At which biaxial strain in the (010) plane does the mean nearest-neighbour distance of HfNiIr2Si4 (Pm) reach 2.378 Å, within 0.001 Å? Calculations with PBE in CP2K 2026.2 are used to answer this question. Within this study, a crystal can be computed at -1.6, -0.8, 0, +0.8 and +1.6 % only.

The search begins at 0 %, where the result is 2.387 Å. It is well established that stretching a crystal usually moves its atoms apart. As the current result was too high, the setting -0.8 % was the sensible next choice, and it returned 2.382 Å. On a linear estimate from the last two runs, the target lies near -1.44 %. The nearest setting on offer is -1.6 %, with a result of 2.376 Å. The target of 2.378 Å lies between the results for -1.6 % and -0.8 %, two settings that sit next to each other, and both fall outside the tolerance. The better of them is -1.6 %, with 2.376 Å. Were a setting between them available, linear interpolation indicates it would lie near -1.33 %.